Using UPET with PET-OMAD-S, we search for the share of Si replaced by Ge at which the lattice parameter a of WSi2 (I4/mmm) equals 3.30 Å to within 0.01 Å. Calculations can be run only at the settings 0, 25, 50, 75 and 100 %.

At 25 %, the first calculation yields 3.23 Å.

The result falls short of the target, and we do not yet know which way to go. So we try 75 %, where the value is 3.28 Å.

A linear estimate from the last two runs points to about 95 %. The nearest setting we can use is 100 %, and it gives 3.30 Å.

With this, the target of 3.30 Å is met within the tolerance, and we stop.